At which share of Mo replaced by W does the density of Mo (bcc) reach 16.73 g/cm³, within 0.50 g/cm³? Calculations with EAM in LAMMPS answer this. Each run must use one of the following settings: 0, 25, 50, 75 and 100 %.

The first run, at 50 %, gives 14.61 g/cm³. The value is too low. With only one run the direction is unknown, so the next run probes 0 % and gives 10.19 g/cm³.

A straight line through the last two runs reaches the target at about 74 %. The nearest available setting, 75 %, gives 16.91 g/cm³. The result lies within the tolerance of the target, and the search stops after three runs.